Using PBEsol in VASP, I went through 10 films that contain copper one at a time to find one with a work function of 7.32 eV, allowing 0.10 eV.

Earlier calculations had given the mean nearest-neighbour distance for every candidate, listed below.

```
candidate         crystal structure                    film  mean nearest-neighbour distance (Å)
NiCu6(100)                     C2/m                   4.1 Å                                2.431
CoNi2Cu2(110)                I4/mmm                   5.2 Å                                2.410
Al4CuPt(101)                 P4/mmm                  13.4 Å                                2.484
NiCu5(100)                     C2/m                   7.5 Å                                2.437
CuF2(010)                    P2_1/c                   4.6 Å                                1.945
Ni2CuSn(100)                   Ama2                   4.2 Å                                2.481
Cu2AuO6(001)                      –  7 Å, Cu at the surface                                1.967
SrMgCuSb2(11-20)               P3m1                   8.9 Å                                2.751
Cu3AuSn4(10-10)               P-3m1                   3.6 Å                                2.569
AlCo2Cu2(110)                  Imm2                   4.1 Å                                2.389
```

Earlier results for films that contain copper showed that those with a larger mean nearest-neighbour distance mostly had a smaller work function, so I used that to guide the choice. My first pick was SrMgCuSb2(11-20), with a result of 3.50 eV. Too low, so I moved to a smaller mean nearest-neighbour distance and tried CuF2(010), whose mean nearest-neighbour distance is 1.945 Å. The result was 7.26 eV. That was within the tolerance of the target, so this crystal was the one I was looking for.